The question here is at which biaxial strain in the (0001) plane the mean nearest-neighbour distance of SnS2 (CdI2 type) reaches 2.5740 Å, within 0.0020 Å, and calculations with PBE+D3(BJ) in VASP are used to answer it. Runs are possible at no settings other than -1.6, -0.8, 0, +0.8 and +1.6 %, so the question can be answered only to within the spacing of this set.

Starting at 0 %, one obtains 2.5822 Å. It is known that stretching a crystal usually moves its atoms apart. With the current value too high, this fixes the side on which the search must continue, and the run with −1.6 % returned 2.5664 Å.

On a linear estimate based on the last two runs the target lies at roughly −0.83 %. Of the settings available, −0.8 % comes closest, and there the result is 2.5743 Å. That is close enough to 2.5740 Å, so no further run is needed.